Finding the biaxial strain in the (11-20) plane that gives Al2CS (P3m1) a target volume per atom

Goal: the biaxial strain in the (11-20) plane at which Al2CS (P3m1) has a volume per atom of 14.849 Å³, within 0.030 Å³. Calculations with PBEsol in GPAW. Settings other than -2.4, -1.6, -0.8 and 0 % cannot be run.

At 0 % the result is 15.394 Å³. Stretching a crystal usually gives it more volume. With the value too high, this points to −0.8 %, which gives 15.208 Å³. A straight line through the last two results points to about −2.34 %. −2.4 % is the nearest setting and gives 14.856 Å³. That meets the target of 14.849 Å³ within tolerance after three runs. Search complete.